For In2AsP (Pm), where does the mean nearest-neighbour distance hit 2.583 Å, to within 0.001 Å, as we vary the biaxial strain in the (001) plane? We find out with PBEsol in VASP 6.6.1. Keep in mind, though, that runs are possible at -0.5, 0, +0.5 and +1 % and nowhere in between.

We start at 0 %, which gives 2.574 Å.

What we have so far is too low. Physics helps here: stretching a crystal usually moves its atoms apart. Following that, the next setting is +1 %, and it gives 2.582 Å. That is within the tolerance of the target, so the search stops here.